The aim is to find the pressure at which the volume per atom of GaBSbN (R3m) reaches 14.80 Å³, within 0.07 Å³, using PET-MAD-S 1.6 calculations in UPET 0.3.1. For now, the runs are limited to the settings 0, 3, 6, 9 and 12 GPa.

The search begins at 0 GPa, which gives 15.18 Å³. So far the result is too high. It is known that pressure lowers the volume per atom. Following this, the search moves to 3 GPa and obtains 14.75 Å³. That is close enough to 14.80 Å³, and the search stops after two runs.